Choice of a crystal among crystals of space group Pmn2_1 by density of states near the Fermi level

The task is to find, among 14 crystals of space group Pmn2_1, one with a density of states near the Fermi level of 0.239 states/eV per atom within 0.030 states/eV per atom. Candidates are calculated one by one with LDA in SIESTA. The crystal structures were relaxed with PBEsol beforehand. The mean atomic mass of each candidate is already known:

| candidate | mean atomic mass (u) |
|---|---|
| HfMnSi2 | 72 |
| MnCoB2 | 34 |
| CoNiSi2 | 43 |
| ZrMnSi2 | 51 |
| CoNiB2 | 35 |
| Pt2SiGe | 123 |
| Al2NiPt | 77 |
| HfVB2 | 63 |
| TiSiN | 30 |
| CrCoB2 | 33 |
| NiPdSiGe | 66 |
| ZrTiSi2 | 49 |
| HfPtGe2 | 130 |
| GeSn2C | 81 |

For crystals of space group Pmn2_1, earlier results link a higher mean atomic mass to a lower density of states near the Fermi level in most cases. The choice of the next candidate follows this trend.

First comes ZrTiSi2. Its density of states near the Fermi level is 0.293 states/eV per atom. Too high, so the search moves to a higher mean atomic mass. The choice is ZrMnSi2, with 51 u, which gives 0.452 states/eV per atom. The rule of thumb fails for ZrMnSi2, whose result moved away from the target. The mean atomic mass does not settle the matter alone. Since the value lies above the target, GeSn2C is chosen next for its higher mean atomic mass of 81 u. It yields 0.087 states/eV per atom. The result is too low. A crystal with a lower mean atomic mass follows, NiPdSiGe at 66 u, and gives 0.257 states/eV per atom. The result lies within the tolerance, so this crystal is the one sought. The search took four runs.